# Surface energy among films with (11-20) faces

The question was which of 9 films with (11-20) faces had a surface energy of 0.485 J/m², within 0.080 J/m². The surface energy was calculated for one candidate at a time with PET-OMat-S in UPET. Below, each candidate is listed with its mean nearest-neighbour distance, taken from earlier calculations.

```
candidate           crystal structure   film  mean nearest-neighbour distance (Å)
HfNbW2C3(11-20)                   R3m  7.9 Å                                 2.10
Ga3AsP2(11-20)                   P3m1  5.8 Å                                 2.38
SiC(11-20)                  NiAs type  8.6 Å                                 1.93
ThHg2(11-20)                 P6_3/mmc  4.8 Å                                 3.26
FeNiSi4(11-20)                   R-3m  7.6 Å                                 2.32
Ga2InSb3(11-20)                  P3m1  6.6 Å                                 2.72
AlInO3(11-20)                     R3c  5.2 Å                                 1.93
Al3In2As3P2(11-20)                R3m  4.1 Å                                 2.41
TaB2(11-20)                    P6/mmm  7.7 Å                                 1.98
```

The choice of candidates followed earlier results for films with (11-20) faces, in which a larger mean nearest-neighbour distance mostly came with a lower surface energy.

For the first candidate, FeNiSi4(11-20), the result was 1.476 J/m². A candidate with a larger mean nearest-neighbour distance was needed because the result was too high. Ga2InSb3(11-20), with 2.72 Å, gave 0.400 J/m². Too low. The search moved to a smaller mean nearest-neighbour distance and chose Al3In2As3P2(11-20), at 2.41 Å, which gave 0.495 J/m². This was the crystal sought, and the search ended after three runs.